Share of Hf replaced by Ti as a control on the volume per atom of HfSe2 (P2_1/c)

At which share of Hf replaced by Ti would the volume per atom of HfSe2 (P2_1/c) come to 22.01 Å³, within 0.10 Å³? We answered this with MS0 runs in VASP. The search was limited to the settings for which runs were possible, namely 0, 25, 50, 75 and 100 %.

At 100 %, the first result was 21.11 Å³.

Because the first run, at an extreme setting, already gave a value that was too low, the search could only move in one direction. 75 % came next and gave 21.66 Å³.

Following a straight line through the previous two runs to about 59 %, we ran at the nearest setting, 50 %, and obtained 22.23 Å³.

Between the neighbouring settings 50 % and 75 % the result passed the target of 22.01 Å³, but both values were outside the tolerance. We therefore recorded 50 %, whose value of 22.23 Å³ was closest, and noted that a straight line between the two results reached the target at about 60 %.